The task is to find the biaxial strain in the (111) plane at which ZrN (rock salt) has a Fermi velocity of 10.34 ×10⁵ m/s, within 0.01 ×10⁵ m/s. Each trial is an r2SCAN calculation in VASP. Runs are available at -2.4, -1.6, -0.8 and 0 % only, so the answer must be sought among these settings.

We begin at 0 % and obtain 10.48 ×10⁵ m/s. The opening run, at an extreme setting, gave too high a value. That leaves settings on a single side. Next is −1.6 %, with a result of 10.38 ×10⁵ m/s.

From a linear estimate, about −2.24 % should hit the target. The closest available setting is −2.4 %, and its result is 10.34 ×10⁵ m/s. That result is close enough to the target of 10.34 ×10⁵ m/s, and the search ends after three runs.